The task is to find the pressure at which NiIr11 (P-6m2) has a density of 21.713 g/cm³. A result within 0.020 g/cm³ counts. We use r2SCAN in the unnamed plane-wave code. Runs are possible at 0, 2, 4 and 6 GPa, and at no other setting.

The first run is at 6 GPa. It gives 21.817 g/cm³. Physics tells us that pressure raises the density. The value is too high, so we step to 4 GPa. The result is 21.704 g/cm³. This is close enough to the target of 21.713 g/cm³. We stop here. Between the runs, interpolation places exactly 21.713 g/cm³ near 4.16 GPa.